Among 14 crystals that contain calcium, one with a formation energy of -3.1597 eV/atom (tolerance 0.1000 eV/atom) is sought. The formation energy is calculated candidate by candidate using MACE-MPA-0 in MACE 0.3.16. The volume per atom of each candidate, known from earlier calculations, is listed below.

| candidate | volume per atom (Å³) |
|---|---|
| Ba2Ca2HgPd3O8 (P4/mmm) | 16.19 |
| BaCaZr2O6 (I-42m) | 14.47 |
| CaZn4Cu (Cmmm) | 17.27 |
| BaCaGa8 (Cmmm) | 22.19 |
| CaTe4S (Cmcm) | 37.18 |
| Ca3ZnO4 (P-6m2) | 15.60 |
| CaFe2As2 (I4/mmm) | 16.03 |
| K2Ca2SbAs (P4mm) | 35.54 |
| Ca3GeSe4 (Pmmm) | 25.83 |
| CaSi (Cmcm) | 23.60 |
| CaZnCd2O4 (Amm2) | 15.99 |
| CaTiO3 (P4mm) | 13.06 |
| Ca2ScTaO6 (P4/mmm) | 13.21 |
| Ca6TeCN2 (P4/mmm) | 21.14 |

Candidates are picked using a trend seen in earlier results for crystals that contain calcium, where a larger volume per atom mostly goes with a higher formation energy.

Starting with CaFe2As2, the result is -0.5287 eV/atom. The value is above the target. The next candidate has a smaller volume per atom: CaTiO3, at 13.06 Å³, which gives -3.2572 eV/atom. That matches the target of -3.1597 eV/atom, and the search stops after two runs.